The strain along [010] under uniaxial stress is sought at which WMoSiN (Pmm2) has a Fermi velocity of 3.84 ×10⁵ m/s (tolerance 0.01 ×10⁵ m/s). Runs are done with PBE in VASP 6.6.1. The search is confined to 0, +1, +2 and +3 %, since runs are possible at these settings only.

Run 1 at 0 %: 3.69 ×10⁵ m/s. Setting +2 % was chosen next. The first run, at the end of the available range, had given a value below the target, which leaves only settings on one side. The run with +2 % gives 3.84 ×10⁵ m/s. That meets the target of 3.84 ×10⁵ m/s within the set tolerance, so no further runs are needed.